Target: a static permittivity of 10.0, within 0.1. Candidates: 11 crystals of space group I-42d that contain selenium. Method: r2SCAN in the unnamed code, one candidate per run. Earlier calculations provide the following values of band gap.

```
candidate,band gap (eV)
GeSe2,1.988
LiAlSe2,3.540
Mg2TeSe,3.009
LiGaSe2,2.703
Zn2TeSe,1.734
LiInSe2,2.120
Mg2SeS,3.635
SnSe2,1.697
CuBSe2,1.715
AlAgSe2,1.786
HfSe2,2.165
```

For crystals of space group I-42d that contain selenium, band gap and static permittivity mostly move in opposite directions in earlier results. A larger band gap therefore suggests a lower static permittivity. First, LiAlSe2: the static permittivity is 6.9. Since this is too low, a crystal with a smaller band gap is taken next: AlAgSe2, with a band gap of 1.786 eV, which gives 8.4. Below the target, the search moves to a smaller band gap and takes SnSe2 (1.697 eV). This gives 10.0. It meets the target within the tolerance. The search ends after three runs.